# Finding the pressure at which BaSrZr2O6 (Imm2) has the desired density

The aim is to find the pressure at which the density of BaSrZr2O6 (Imm2) comes to 5.97 g/cm³, within 0.03 g/cm³. Calculations with r2SCAN+rVV10 in VASP are used for this. Only the settings 0, 4, 8 and 16 GPa are available for runs.

Starting at 0 GPa, the result is 5.84 g/cm³. The value obtained is too low. Physically, pressure raises the density. The search accordingly proceeds to 4 GPa, with a result of 5.98 g/cm³. This value meets the tolerance, and no further runs are needed.